This search aims to identify, among 14 crystals of four elements, one whose minimum direct gap equals 5.154 eV within 0.200 eV. The minimum direct gap of each candidate is computed individually with QSGW in VASP. Prior to these calculations, the structures had been relaxed with r2SCAN. For all candidates, the mean atomic mass is available beforehand, as listed below.

| candidate | structure | mean atomic mass (u) |
|---|---|---|
| Mg2TaAlO6 | Fm-3m | 35 |
| Ba2TaAlO6 | Fm-3m | 58 |
| AlInSbAs | P3m1 | 85 |
| Sc2ZrPbO6 | R32 | 48 |
| La2AlGaO6 | R-3 | 47 |
| AlInAsP | P3m1 | 62 |
| ZrAl2PbO6 | R32 | 45 |
| AlGa2Ag3O6 | C2/m | 49 |
| LiGaSeS | I2_12_12_1 | 47 |
| La2ScAlO6 | R-3 | 45 |
| Ca2TaAlO6 | Fm-3m | 38 |
| Zr2SiGeO8 | I-4m2 | 34 |
| Sr2TaAlO6 | Fm-3m | 48 |
| BaYSe2F | P4/mmm | 81 |

Earlier results for crystals of four elements show that those with a higher mean atomic mass mostly have a smaller minimum direct gap. This guides the choice of candidates.

For Ca2TaAlO6, the first candidate, the result is 6.715 eV. Since the value exceeds the target, the next candidate should have a higher mean atomic mass. The calculation for AlGa2Ag3O6, whose mean atomic mass is 49 u, gives 3.296 eV. This is below the target, so a crystal with a lower mean atomic mass is taken next. The choice is ZrAl2PbO6, whose mean atomic mass is 45 u, and it gives 5.084 eV. This lies within the tolerance, and the crystal is accordingly the one being looked for.